## How the biaxial strain in the (001) plane was adjusted to set the density of Co2Ni2Si3Ge (Pm)

For Co2Ni2Si3Ge (Pm), we looked for the biaxial strain in the (001) plane at which the density was 6.195 g/cm³, give or take 0.006 g/cm³. We ran GFN1-xTB in tblite at one setting after another. We restricted ourselves to 0, +0.8, +1.6 and +2.4 %, because no calculations could be carried out at any other setting.

At +1.6 %, the first calculation gave 6.228 g/cm³.
At this point the value was too high. We knew that stretching a crystal usually lowers its density, so we chose +2.4 % as the next setting, on the side that this pointed to. It gave 6.192 g/cm³.
That result fell within the tolerance of the target, and we ended the search after two runs.